Target: an ionisation energy of 6.947 eV within 0.090 eV, among 8 films that contain magnesium. Each candidate is calculated in turn with HSE06@PBE in GPAW. Structures were relaxed beforehand with PBEsol. Known band gaps of the candidates, taken from earlier calculations, are listed below.

```
candidate        crystal structure                   film  band gap (eV)
MgWO4(001)                    P2/c                  9.9 Å            5.0
MgSnO3(0001)                   R-3                 18.8 Å            4.5
Mg2P2O7(110)                  C2/m                 15.0 Å            6.8
Mg2Be4P3N(010)                  Cm                  7.0 Å            2.1
MgGeO3(100)                   Pnma                 10.3 Å            3.8
MgZn3O4(010)                    Cm                  6.5 Å            3.6
Mg3H2I2Cl2(100)                  –  7 Å, I at the surface            3.4
MgCdSeS(11-20)                P3m1                  8.3 Å            3.3
```

In earlier results for films that contain magnesium, band gaps and ionisation energies mostly rise together: a larger band gap usually means a higher ionisation energy. This guides the choice. First candidate: Mg2Be4P3N(010), 5.238 eV. Below the target, so a larger band gap is tried next. MgSnO3(0001), at 4.5 eV, gives 7.448 eV. A straight line through the last two results puts the target at a band gap of about 4.0 eV. Nearest among those left is MgGeO3(100) (3.8 eV), giving 7.726 eV. For MgGeO3(100) the value went the wrong way, so band gap is not the only factor. Continuing. Since the value is too high, the next candidate should have a smaller band gap. We take MgCdSeS(11-20) (3.3 eV) and find 6.920 eV. Match found after four runs: this crystal meets 6.947 eV within tolerance.